Aim of these runs: find the pressure at which the mean nearest-neighbour distance of ScAlN2 (P4/mmm) comes to 2.1434 Å within 0.0020 Å. Method: PBEsol, program: GPAW. My calculations are restricted to 0, 3, 6 and 9 GPa, so the answer has to come from those runs.

Run 1, at 3 GPa, gives 2.1378 Å.

The value so far is too low. Since pressure usually brings the atoms closer together, I moved to 0 GPa, which gives 2.1469 Å.

No setting reaches 2.1434 Å within the tolerance. The neighbouring settings 0 GPa and 3 GPa give results on either side of it, but neither is close enough. The closest is 0 GPa, at 2.1469 Å. A straight line between the two results reaches 2.1434 Å at about 1.2 GPa.